The question is which of 12 crystals of four elements reaches an effective hole mass of 1.439 mₑ, to within 0.060 mₑ. Each candidate is calculated in turn using r2SCAN+D3(BJ) in the unnamed plane-wave code. The band gap of each candidate is known from earlier calculations and is listed in the table below.

```
candidate   structure  band gap (eV)
Sc3Ga2InN6         R3           2.27
Bi4Te4SeS        P2/m           0.58
Zn3AlInO6         R3m           1.90
Hf2SiGeO8         I-4           5.27
MgCu2SiS4       I-42m           2.21
LaAl2BiO6      P4/nbm           3.49
Zn4Te2SeS        P3m1           0.99
Al2Ga3InN6       C2/m           1.98
Al4TeSeS2        P3m1           0.84
AlGa2In3P6         Cm           1.55
SiGeSn2O8         P-1           2.50
ZnGa2SiO6        I4/m           1.45
```

Among crystals of four elements, a larger band gap has mostly come with a larger effective hole mass in earlier results. The search used this to decide which candidate to try.

For the first candidate, Al2Ga3InN6, the result is 0.546 mₑ. The result is below the target, so we choose a crystal with a larger band gap, namely LaAl2BiO6 (3.49 eV). It gives 1.047 mₑ. Because this is too low, we move to a larger band gap and calculate Hf2SiGeO8, whose band gap is 5.27 eV. This gives 1.479 mₑ. This crystal is therefore the one the search was looking for.